I looked for one of 10 crystals that contain chlorine with a band gap of 4.9 eV within 0.2 eV, calculating the candidates one by one with PBE+D3 in VASP. For the geometries, I used structures that had been relaxed with PBE beforehand.

We already have the mean atomic mass for all of them, as listed here.

| candidate | structure | mean atomic mass (u) |
|---|---|---|
| CdSbS2Cl | Pnma | 66.7 |
| CuCl | wurtzite | 49.5 |
| Na3Ag2Cl5 | C2/m | 46.2 |
| SrCaNCl | R3m | 44.3 |
| Cs2LiLaCl6 | P4/mmm | 62.4 |
| Bi3SbPClO4 | Cm | 87.9 |
| RbKCl2 | P4/mmm | 48.9 |
| Na4AgCl5 | Immm | 37.7 |
| CaClF | P6_3/mmc | 31.5 |
| K3BrCl2 | Immm | 44.7 |

Past results for crystals that contain chlorine show the mean atomic mass and band gap moving in opposite directions for the most part, with a higher mean atomic mass generally meaning a smaller band gap. That shaped the order of the search.

1. For Cs2LiLaCl6, the first candidate, the band gap came out as 3.5 eV.
2. That is too low, so the next candidate had a lower mean atomic mass: RbKCl2, at 48.9 u. It gave 4.9 eV.

This crystal fits the target, so no further candidates needed checking.